This report covers a search among 15 crystals that contain tellurium for a volume per atom of 12.56 Å³ within 0.40 Å³. Each candidate is calculated separately with PET-OMAD-S in UPET. The known mean atomic mass of each candidate is listed below.

| candidate | structure | mean atomic mass (u) |
|---|---|---|
| ZnHg5Te6 | P31m | 153 |
| BeHg3Te4 | P-43m | 140 |
| Mg4TeSe3 | P-43m | 58 |
| MgCd2Te2Se | Cm | 97 |
| Mg4TeSe2S | Cm | 52 |
| Ga3In5Te8 | C2 | 113 |
| Zn8TeSe3S4 | Pm | 63 |
| ZnBeCdTe3 | P3m1 | 95 |
| Cd4SnTe4Se | R3m | 116 |
| Zn4TeSe2S | I-42m | 72 |
| ZnTeH4N2 | P2_1 | 28 |
| Zr2Pb3Te7 | I4/mmm | 141 |
| Cd4Te3S | Cm | 108 |
| LaSbTe | P4/nmm | 129 |
| HgTe | NiAs type | 164 |

For crystals that contain tellurium, earlier results link a higher mean atomic mass to a mostly larger volume per atom. The next candidate is chosen on that basis.

First candidate: BeHg3Te4. Calculated volume per atom: 30.94 Å³.

The result is too high. ZnTeH4N2, with a lower mean atomic mass (28 u), follows and gives 12.76 Å³.

This is the crystal that was looked for, and the search ends.